Locating a given band gap among crystals that contain germanium

This record addresses the following question: which of 10 crystals that contain germanium has a band gap of 2.2 eV, within 0.1 eV? The band gap is calculated for one candidate at a time with revPBE in GPAW. The crystal structures were relaxed beforehand with PBEsol. For every candidate, the mean atomic mass is available in advance, as shown here.

```json
[
  {"candidate": "SiGeN2O (P2_1)", "mean atomic mass (u)": 29},
  {"candidate": "CoIrGe (P6_3/mmc)", "mean atomic mass (u)": 108},
  {"candidate": "HfSi2GeSn2N8 (Pm)", "mean atomic mass (u)": 47},
  {"candidate": "Ge5SnN8 (Pm)", "mean atomic mass (u)": 42},
  {"candidate": "Ti2Ga2GeSn (P4mm)", "mean atomic mass (u)": 71},
  {"candidate": "Pt2SiGe (P2_1/m)", "mean atomic mass (u)": 123},
  {"candidate": "GeO2 (P3_121)", "mean atomic mass (u)": 35},
  {"candidate": "Ge3N4 (P6_3/m)", "mean atomic mass (u)": 39},
  {"candidate": "ZrHfNbGeO8 (Pm)", "mean atomic mass (u)": 47},
  {"candidate": "Ni2SiGe (Pmn2_1)", "mean atomic mass (u)": 55}
]
```

For crystals that contain germanium, earlier results indicate that mean atomic mass and band gap mostly move in opposite directions. Candidates with a higher mean atomic mass are therefore expected to have a smaller band gap.

For ZrHfNbGeO8, the first crystal calculated, the band gap is 0.0 eV. Too low, so the search moves to a lower mean atomic mass. SiGeN2O, with 29 u, gives 3.9 eV. The value is above the target. Next comes a crystal with a higher mean atomic mass: Ge5SnN8, at 42 u. Its result is 1.6 eV. A linear estimate from the last two results places the target near a mean atomic mass of 39 u. The closest remaining candidate is Ge3N4, at 39 u, which yields 2.2 eV. With this result the target of 2.2 eV is met within the tolerance, and this crystal is therefore the answer.